Objective: find the strain along a shortest lattice vector under uniaxial stress at which the work function of TiSnSe3S (single layer) reaches 6.12 eV, within 0.01 eV. Method: HSE06 calculations in VASP 6.6.1. Structural relaxation was done separately, with PBE, prior to these calculations. Calculations can be carried out for -1, 0, +1 and +2 % only, and at no other setting.

A first calculation at 0 % returns 5.98 eV.

The result is below the target. A second run at +2 % is needed to see which way to go, and it gives 6.13 eV.

This satisfies the tolerance, so no further runs are needed. Total: two runs.

By interpolation between the runs, exactly 6.12 eV corresponds to about +1.87 %.